The biaxial strain in the (11-20) plane at which MgAl2C2 (P-3m1) attains a phonon-limited electron mobility at 300 K of 224 cm²/(V s), within 3 cm²/(V s), is sought through calculations with PBEsol in Quantum ESPRESSO. Mobilities combine HSE06 bands (VASP) with GGA electron–phonon couplings (Quantum ESPRESSO). Results are available solely for -1.6, -0.8, 0, +0.8 and +1.6 %.

A first calculation at +0.8 % yields 208 cm²/(V s). To learn which way raises the value, which is too low, a second run at +1.6 % follows, with 198 cm²/(V s). By a straight line through the two latest runs, the target lies at about -0.48 %, so -0.8 % is next, giving 248 cm²/(V s). A linear estimate places the target at about +0.35 %. The run at the nearest setting, 0 %, yields 225 cm²/(V s). The result matches the target of 224 cm²/(V s) within the tolerance, so the search ends after four runs.